## Density among crystals of space group Fmm2 that contain nitrogen

We seek, among 13 crystals of space group Fmm2 that contain nitrogen, a crystal whose density is 9.10 g/cm³ to within 0.40 g/cm³. Each candidate is calculated in turn using PBEsol in VASP. The mean atomic mass is already known for each candidate:

| candidate | mean atomic mass (u) |
|---|---|
| Zr4TaNbMo2N8 | 58.92 |
| Nb2CrWN4 | 59.71 |
| Ta4CN3 | 97.23 |
| Nb4CN3 | 53.21 |
| Cs2Zr2Au2PN3 | 91.52 |
| Al8SbAs4PN2 | 43.52 |
| Rb2Zr2Au2PN3 | 82.03 |
| ZrHf6TaN8 | 90.95 |
| W8SiCN6 | 99.68 |
| Sc4AlGaIn2N8 | 38.64 |
| Rb2Ti2Cu2PN3 | 46.68 |
| Y3GeN3O2 | 45.93 |
| Ta2W2CN3 | 97.95 |

For crystals of space group Fmm2 that contain nitrogen, earlier results indicate that the density is mostly higher where the mean atomic mass is higher. The choice of candidates follows this trend.

The first run concerns Ta4CN3 and gives 14.96 g/cm³.

The value exceeds the target, so the choice moves to a lower mean atomic mass. Nb2CrWN4 (59.71 u) gives 10.01 g/cm³.

Drawing a straight line through the last two points gives a target mean atomic mass of about 52.81 u. The candidate closest to this is Nb4CN3, with 53.21 u. It yields 8.20 g/cm³.

Linear estimate from the last two points: a mean atomic mass of about 56.44 u. The closest remaining candidate is Zr4TaNbMo2N8, at 58.92 u, which gives 9.00 g/cm³.

This is the required crystal. The search took four runs.